This section describes a search for the share of Se replaced by S that brings the lattice parameter a of Zn4TeSe3 (Amm2) to 4.094 Å, with a tolerance of 0.005 Å. All runs use Stillinger-Weber in LAMMPS. Calculations can be performed only at 0, 33.3, 66.7 and 100 %.

The initial setting is 66.7 %, for which the calculation gives 4.026 Å. The result is too low, and one run does not show which way the setting should be changed. A second run is therefore made at 0 %, giving 4.095 Å. This is within the tolerance around the target of 4.094 Å, and the search is ended after two runs.